Transverse speed of sound screening of crystals of space group I-4 that contain selenium

The task is to find which of 12 crystals of space group I-4 that contain selenium has a transverse speed of sound of 2.18 km/s, within 0.03 km/s. We calculate the transverse speed of sound one candidate at a time with PBEsol in VASP. Earlier calculations supply the volume per atom for every candidate. The table collects these values.

```
candidate,volume per atom (Å³)
AlGaCu2Se4,21.43
ZrSnSe4,30.36
LiSiBSe4,21.37
Cd4TeSeS2,27.78
CaAl2Se4,25.30
BeSeO4,13.09
Al2CuAuSe4,22.55
AlInHgSe4,27.14
ZnAlInSe4,24.92
AlGaAg2Se4,24.18
GaInCdSe4,26.44
Al2CuAgSe4,22.67
```

Earlier results show a trend within crystals of space group I-4 that contain selenium. A larger volume per atom mostly comes with a lower transverse speed of sound, which points to the next candidate. The first calculation, for Cd4TeSeS2, returns a transverse speed of sound of 1.72 km/s. Below target. Next comes Al2CuAgSe4, with a smaller volume per atom (22.67 Å³), and the result is 2.16 km/s. This crystal satisfies the target of 2.18 km/s within the tolerance, and the search closes after two runs.